## Searching crystals that contain phosphorus for a chosen density

The target is a density of 3.303 g/cm³, within 0.090 g/cm³, and the candidates are 15 crystals that contain phosphorus. Calculations with PBE in VASP are run for one of them at a time. Each candidate's mean atomic mass is known in advance. Here they are.

```
candidate,mean atomic mass (u)
PC3 (Cu3Au type),16.8
Sc3AlP (Cmmm),38.6
Al2PO (P-6m2),25.2
BP (I4cm),20.9
Al2B3P5 (C2),24.1
KCd2P2 (P-6m2),65.2
CdP3 (P6_3/mmc),51.3
GaIn3P4 (Pm-3m),67.3
GaP (rock salt),50.3
SnP4 (Pm-3m),48.5
Al3TlP4 (Cm),51.2
Ga2P3 (R-3c),46.5
Sc2GaP3 (P4/mmm),42.1
Al4BSbP2 (Cmm2),37.8
Na2P2Te (I4/mmm),47.1
```

Earlier results for crystals that contain phosphorus show that those with a higher mean atomic mass mostly have a higher density, and this guides the choice.

The first candidate is Ga2P3, and its density comes out as 3.716 g/cm³. Since the value is too high, we pick a candidate with a lower mean atomic mass. That is Sc3AlP, at 38.6 u, which yields 2.557 g/cm³. If we draw a straight line through the last two results, the target falls at a mean atomic mass of roughly 43.7 u. The closest candidate left is Sc2GaP3, at 42.1 u, which yields 3.306 g/cm³. This is the crystal we were looking for, and the search ends here.